The pressure required for a target lattice parameter c of FeNiAuPt (Pmmm)

Which pressure gives FeNiAuPt (Pmmm) a lattice parameter c of 3.9774 Å, within 0.0030 Å? Runs with PET-OMat-S in UPET settle the question. Calculations are available only at the following settings: 0, 2, 4 and 8 GPa.

The first run, at 0 GPa, gives 3.9865 Å. The result is too high, and because pressure usually shortens the lattice parameters, the next setting is 4 GPa. It yields 3.9583 Å. Drawing a straight line through the last two results puts the target near 1.3 GPa. At 2 GPa, the nearest setting, the value is 3.9723 Å. Neither 0 GPa nor 2 GPa gives a result within the tolerance, although the target of 3.9774 Å lies between their results and no setting exists between them. The closer of the two is 2 GPa, with 3.9723 Å. Linear interpolation puts the target near 1.3 GPa.